Among 10 crystals with the zinc-blende structure, which one has a band gap of 2.16 eV, within 0.06 eV? To answer this, we calculate the band gap with AM05 in Elk 10.4.9, one candidate after another. The structures used here come from an earlier relaxation with r2SCAN.

The table gives the mean atomic mass of each candidate. These values are known in advance.

```
candidate  mean atomic mass (u)
AlAs                       51.0
CuBr                       71.7
InSb                      118.3
CuCl                       49.5
InN                        64.4
CdSe                       95.7
SiSn                       73.4
SiGe                       50.4
ZnS                        48.7
CuI                        95.2
```

Earlier results for crystals with the zinc-blende structure show a pattern. Those with a higher mean atomic mass mostly have a smaller band gap. This guides the choice of candidates.

First, InN is calculated. Its band gap is 0.00 eV. The value is too low. A lower mean atomic mass is called for, so ZnS comes next (48.7 u). The result is 2.14 eV. The search is complete after two runs. This is the crystal sought.